The question is which of 9 crystals of space group P4/mmm that contain oxygen has an elastic constant C44 of 34 GPa, within 2 GPa. I calculated the elastic constant C44 with LDA in SIESTA, one candidate at a time. The table below lists the formation energy of each candidate, as known from earlier calculations.

```
candidate  formation energy (eV/atom)
BaSrNb2O6                     −3.4636
InAgO                         −0.3890
ScTaPb2O6                     −2.7752
Ba2ZrSnO6                     −3.2386
ReMoO6                        −2.1786
Sr2TiIrO6                     −2.9391
Ba2TaPO6                      −2.9833
InSb2BrO4                     −1.6272
SrAgO2                        −1.8736
```

For crystals of space group P4/mmm that contain oxygen, earlier results suggest that those with a higher formation energy mostly have a lower elastic constant C44. That helps narrow down which candidate to try. InAgO comes first, at 4 GPa. The value falls short, so the search moves to a lower formation energy. InSb2BrO4, with −1.6272 eV/atom, comes out at 33 GPa. It's within the tolerance, so this is the one. Total: two runs.